The question addressed here is which of 8 crystals that contain niobium reaches a density of states near the Fermi level of 0.54 states/eV per atom, allowing a deviation of 0.03 states/eV per atom. Candidates were calculated singly with PBE in VASP. Earlier calculations provide the mean nearest-neighbour distance for every candidate, as given in the following table.

| candidate | structure | mean nearest-neighbour distance (Å) |
|---|---|---|
| TaNb2C3 | I4/mmm | 2.2273 |
| SrNbAl2O6 | R32 | 1.9689 |
| NbPS | Immm | 2.4772 |
| NbAlC2 | R-3m | 2.1865 |
| Sr2NbPO6 | P4/mmm | 2.1367 |
| SrNbRu2Si2 | P4mm | 2.5973 |
| ZrNbRu2 | P4/mmm | 2.7721 |
| K2NbBr3Cl3 | R3m | 2.7460 |

Earlier results for crystals that contain niobium show that those with a larger mean nearest-neighbour distance mostly have a higher density of states near the Fermi level. This tendency guides the choice of the next candidate.

Starting with Sr2NbPO6, the result is 0.09 states/eV per atom. As the result falls short of the target, the search moves to a larger mean nearest-neighbour distance. The next candidate, SrNbRu2Si2 (2.5973 Å), yields 0.80 states/eV per atom. The last two results define a straight line. It reaches the target at a mean nearest-neighbour distance of about 2.4286 Å. Among those left, NbPS is closest, at 2.4772 Å, and gives 0.59 states/eV per atom. The next candidate is TaNb2C3, selected for its smaller mean nearest-neighbour distance of 2.2273 Å, since the previous value was too high. Its result is 0.31 states/eV per atom. No untried candidate has a mean nearest-neighbour distance in the range from 2.2273 Å to 2.4772 Å, which is where the results so far and the guiding rule place the wanted crystal. The search therefore stops here. The nearest value obtained was 0.59 states/eV per atom, for NbPS.